### Finding the biaxial strain in the (100) plane that gives GeO2 (rutile) a chosen band gap

Which biaxial strain in the (100) plane gives GeO2 (rutile) a band gap of 2.5 eV within 0.1 eV? Runs with r2SCAN in GPAW answer this. Calculations can be run at -1, 0, +1 and +2 % and at no other settings.

First run at +1 % gives 2.2 eV.

The value is too low, and the direction is not yet known. A second run at -1 % gives 2.5 eV. The search is complete after two runs, as this result lies within tolerance.